The task is to find the biaxial strain in the (0001) plane at which GaIn3O6 (R3) has a volume per atom of 12.05 Å³, within 0.02 Å³, using PBEsol calculations in VASP. The calculations can only be run at a fixed set of settings: -1.5, -0.75, 0, +0.75 and +1.5 %.

The first run, at 0 %, gives 11.95 Å³. The result so far is too low, and physics points the way: stretching a crystal usually gives it more volume. Moving accordingly to +0.75 % gives 12.04 Å³. That meets the target within the tolerance, so no further runs are needed.